# Screening of crystals that contain sulfur for a chosen band gap

I searched 10 crystals that contain sulfur for a band gap of 2.33 eV within 0.10 eV. The band gap of each candidate was computed individually with optB88-vdW in CP2K. Before these calculations, I relaxed the crystal structures with PBEsol. The search draws on the known mean atomic mass of each candidate, given in this table.

| candidate | structure | mean atomic mass (u) |
|---|---|---|
| Sc4SeS3 | Pm-3m | 44 |
| Na2S | antifluorite | 26 |
| TiAu4S4 | I-42m | 107 |
| BiSbS3 | C2 | 85 |
| MgAg2SiS4 | I-42m | 50 |
| Li6HS2Br | C2 | 19 |
| TiAg4S4 | I-42m | 68 |
| ZnCu2GeS4 | I-42m | 49 |
| TaCuS3 | Pnma | 68 |
| Na8SeS3 | Pm-3m | 30 |

Earlier results show a tendency among crystals that contain sulfur: a higher mean atomic mass mostly goes with a smaller band gap. This served as a guide for the choice. I began with TiAg4S4, which gave 1.32 eV. To bring the value up, I chose Sc4SeS3, whose mean atomic mass is lower at 44 u. Its result was 0.00 eV. Against expectation, Sc4SeS3 moved the value away from the target, and the mean atomic mass is therefore not the whole story. With the result too low, a lower mean atomic mass was called for, and Li6HS2Br (19 u) came next, giving 3.43 eV. A straight line through the last two results put the target at a mean atomic mass of about 27 u. Of the remaining candidates, Na2S came nearest (26 u) and gave 2.54 eV. I estimated the required mean atomic mass at about 28 u with a straight line through the last two points. Na8SeS3, at 30 u, was the closest match left and gave 2.39 eV. Its value matches the target of 2.33 eV within the tolerance, so this is the crystal I was looking for.